Finding the biaxial strain in the (11-20) plane that gives InSb (wurtzite) a target mean nearest-neighbour distance

Target: a mean nearest-neighbour distance of 2.856 Å for InSb (wurtzite), within 0.001 Å. I vary the biaxial strain in the (11-20) plane and calculate with PBE, using the unnamed code. I have no settings other than -1, -0.5, 0, +0.5 and +1 % to work with.

I begin with 0 % and get 2.871 Å. So far the result is too high. I know that stretching a crystal usually moves its atoms apart. That points to -0.5 %, and there I got 2.864 Å. From a straight line through the last two runs: about -1.07 %. Next run at -1 %, the closest I can use. Result: 2.856 Å. That meets the target of 2.856 Å, and I end the search.